We sought the biaxial strain in the (001) plane at which the minimum direct gap of Y3AlO6 (Cm) reaches 4.010 eV, within 0.004 eV, using PBEsol calculations in GPAW 26.7.0. Runs can be carried out only at -2.4, -1.2, 0, +1.2 and +2.4 %, with no intermediate settings.

The first run, at +2.4 %, gives 3.789 eV.
With the first run placed at one end of the range of settings and its result too low, all remaining candidates lie on a single side. Among them, 0 % comes next, and it gives 3.942 eV.
From a straight line through the last two points, the target should lie at roughly -1.1 %. The run at -1.2 %, the nearest setting available, yields 4.011 eV.
The result lies close enough to 4.010 eV to fall within the tolerance, and no further runs are needed.